Search over 11 crystals that contain tellurium for a volume per atom of 13.36 Å³, within 0.70 Å³. Method: r2SCAN. Program: the unnamed code. One candidate per run.

For every candidate, the mean atomic mass is already known. It is listed below.

| candidate | structure | mean atomic mass (u) |
|---|---|---|
| CuAgHgSiTe4 | I-4 | 114 |
| Zn2Cd2TeS3 | P3m1 | 72 |
| BaTe2O6 | Cmcm | 54 |
| Zn3HgTeS3 | Cm | 78 |
| PtPb3Te2Se2 | Pm | 154 |
| ZrTe | WC type | 109 |
| Sc6TeO12 | R-3 | 31 |
| InTe | I4/mmm | 121 |
| GeSn2TeSe3 | Cm | 96 |
| Zr2HfSnTe2O6 | Fmm2 | 69 |
| HgCdTe2 | R3m | 142 |

Among crystals that contain tellurium, those with a higher mean atomic mass mostly have a larger volume per atom. The search uses this.

The search starts with Zr2HfSnTe2O6. The result is 19.41 Å³.

Too high, so the search moves to a lower mean atomic mass. Sc6TeO12 has 31 u and gives 11.36 Å³.

A straight line through the last two points meets the target near a mean atomic mass of 40 u. Among those left, BaTe2O6 is nearest with 54 u. Its result is 14.74 Å³.

The search ended without a match after three runs. The results so far and the search rule place the wanted mean atomic mass between 31 u and 54 u. None of the untried candidates falls in that range. The closest result was that of BaTe2O6, with 14.74 Å³.